Target: a band gap of 5.352 eV for SrZrO3 (Pnma), within 0.005 eV, reached by adjusting the strain along [010] under uniaxial stress. Each run is an HSEsol calculation in VASP. The geometries used here come from an earlier relaxation with PBEsol. No settings other than -1.5, -0.75, 0, +0.75 and +1.5 % are available for runs.

The first run is made at 0 %. Result: 5.316 eV.

This lies below the target. For a second point, the run at +0.75 % gives 5.288 eV.

A straight line through the last two runs reaches the target at about -0.96 %. The nearest available setting, -0.75 %, gives 5.338 eV.

A straight line through the two latest results meets the target at about -1.17 %. The setting -1.5 % is taken as nearest and gives 5.352 eV.

This is close enough to the target. The search was completed in four runs.